**Exercise: choosing among crystals of space group I-4 by formation energy**

Exercise: which of 15 crystals of space group I-4 has a formation energy of -1.651 eV/atom, within 0.100 eV/atom? The formation energy is calculated with MACE-MPA-0 in MACE, one candidate at a time.

From earlier calculations, the candidates have the following values of mean nearest-neighbour distance.

| candidate | mean nearest-neighbour distance (Å) |
|---|---|
| AlGa4Sb5 | 2.682 |
| SrZrNbPbO6 | 2.186 |
| ZnAlGaO4 | 1.832 |
| AlGaAg2Se4 | 2.495 |
| ZnSi2GeN4 | 1.874 |
| LiAgB2S4 | 2.086 |
| AlGa4P5 | 2.383 |
| In4SbAs2P | 2.654 |
| AlGa4As5 | 2.479 |
| ScTaSi2O8 | 1.739 |
| Cu2ZnSnS4 | 2.342 |
| BaRuSnPbO6 | 2.175 |
| AlBiO4 | 1.820 |
| Ga4SiGeSe2 | 2.444 |
| HfWS4 | 2.289 |

Earlier results for crystals of space group I-4 show mean nearest-neighbour distance and formation energy mostly rising together: a larger mean nearest-neighbour distance, a higher formation energy. The next candidate is chosen accordingly.

1. First, LiAgB2S4. Its formation energy comes out as -0.525 eV/atom.
2. Too high, so the next pick has a smaller mean nearest-neighbour distance: ScTaSi2O8, 1.739 Å, giving -3.033 eV/atom.
3. By a straight line through the last two points, the target needs a mean nearest-neighbour distance near 1.930 Å. ZnSi2GeN4, with 1.874 Å, is closest among the rest and yields -0.511 eV/atom.
4. A linear estimate places the target at about 1.813 Å in mean nearest-neighbour distance. Of the remaining crystals, AlBiO4 (1.820 Å) is nearest. Result: -1.627 eV/atom.

Its value matches -1.651 eV/atom within the tolerance, so this is the crystal looked for.